### Crystals of four elements screened by formation energy

Starting from 12 crystals of four elements, candidates were calculated one by one with r2SCAN in VASP 6.6.1 to find one with a formation energy of -1.118 eV/atom, within 0.070 eV/atom.

The following table lists the mean atomic mass of each candidate, which was known before any calculation.

```
candidate	structure	mean atomic mass (u)
CoNiPt6Si8	Cm	95
Ca4BiAsO	Cmcm	66
TiNb3Si2C6	P3m1	38
LiYCu2P2	P-3m1	47
MgZnSiO4	Cm	26
Ag4TeSe2S3	C2/m	81
SrSn2PbSe6	Imm2	101
SrAl2B2S7	R32	32
ZrV5CN5	P3m1	36
Zr4Ti4CuAg3	I4mm	79
Al2GaInSe4	I222	69
Ti2TaNbSi8	Pm	50
```

Earlier results for crystals of four elements showed that those with a higher mean atomic mass mostly had a higher formation energy. This guided the choice of candidates.

The first candidate was LiYCu2P2, with a formation energy of -0.921 eV/atom. The result was above the target, and the next candidate was chosen with a lower mean atomic mass. This was TiNb3Si2C6 (38 u), which gave -0.147 eV/atom. TiNb3Si2C6 did not follow the rule of thumb, and its result lay further from the target. The mean atomic mass was thus not all that counted, and the search went on. Since the value was too high, MgZnSiO4 was calculated next, as its mean atomic mass of 26 u was lower. The result was -2.503 eV/atom. A straight line through the last two results put the target at a mean atomic mass of about 33 u. Of the crystals left, SrAl2B2S7 came nearest (32 u), and it gave -1.059 eV/atom. This crystal met the target of -1.118 eV/atom and was therefore the one sought.